Calculations with PBEsol in VASP 6.6.1 locate the strain along [001] under uniaxial stress that brings the transverse strain of Ga2AsP (Cm) to -0.31 %, within 0.03 %. The runs are restricted to -2, -1, +1 and +2 %.

A first calculation at -1 % yields 0.17 %.

The value so far is too high. Since a crystal that is stretched in one direction usually shrinks across it, the next run uses +2 %, which gives -0.31 %.

The target of -0.31 % is thus met within the tolerance.